Searching crystals of space group Amm2 for a target minimum direct gap

I look for a minimum direct gap of 3.77 eV, within 0.10 eV, among 12 crystals of space group Amm2. Each candidate is calculated separately with PBE in VASP 6.6.1. Earlier calculations give the volume per atom of each candidate:

| candidate | volume per atom (Å³) |
|---|---|
| Ca3Ti2SnO9 | 15.305 |
| MgCd2HgTe4 | 35.938 |
| SrHf2SnO6 | 14.376 |
| Rb6SbPTe8 | 44.650 |
| Zn3CdTe4 | 31.156 |
| Al4AsP3 | 21.497 |
| GeSiO3 | 12.180 |
| ZrHf2TiO8 | 11.079 |
| Li2NbVO6 | 13.443 |
| NbInSn2O6 | 15.188 |
| MgV2SnO8 | 12.499 |
| KHf2BiO6 | 14.402 |

My choice follows earlier results for crystals of space group Amm2, in which the minimum direct gap is mostly smaller where the volume per atom is larger. I begin with Rb6SbPTe8 and get a minimum direct gap of 0.43 eV. Below target. The next choice is KHf2BiO6, with a smaller volume per atom of 14.402 Å³, giving 3.83 eV. That matches 3.77 eV, so the search ends here.